Formation energy across crystals that contain cadmium: finding a match to the target

The question is which of 12 crystals that contain cadmium has a formation energy of -1.2758 eV/atom, within 0.0400 eV/atom. The formation energy is calculated for one candidate at a time with PBE+D3(BJ) in VASP 6.6.1.

Earlier calculations already give the mean nearest-neighbour distance for every candidate, as listed here:

```
candidate    structure  mean nearest-neighbour distance (Å)
CdSn3O4           Amm2                                 2.19
CdHg3Br8          Pmm2                                 2.66
BeCdSeS           P3m1                                 2.28
Cd2Hg2Te3S          Pm                                 2.69
CdSCl           P2_1/m                                 2.52
MgCdGeSnO6          R3                                 1.99
ZnCdCl4           P2/m                                 2.51
CdSn5O6           P4mm                                 2.23
CdSn5O6             Pm                                 2.18
Mg2Cd3Sn3O8       P4mm                                 2.16
ZnCdBrN            R3m                                 2.38
CdI2              R-3m                                 3.00
```

In earlier results for crystals that contain cadmium, those with a larger mean nearest-neighbour distance have mostly had a higher formation energy as well, and this guides the choice here.

The search begins with ZnCdCl4, for which the formation energy is -1.1691 eV/atom.

The result is too high, so a crystal whose mean nearest-neighbour distance is smaller comes next. That is ZnCdBrN (2.38 Å), which gives -0.0861 eV/atom.

For ZnCdBrN the value went the wrong way despite the rule of thumb, which shows that the mean nearest-neighbour distance alone does not decide the outcome. Even so, the search goes on. Being too high, this calls for a candidate with a mean nearest-neighbour distance that is smaller. MgCdGeSnO6, at 1.99 Å, gives -1.8164 eV/atom.

From a straight line through the last two points, the target should lie at a mean nearest-neighbour distance of around 2.11 Å. Mg2Cd3Sn3O8, at 2.16 Å, is the closest of those left and gives -1.3134 eV/atom.

That matches the target of -1.2758 eV/atom, and the search ends after four runs.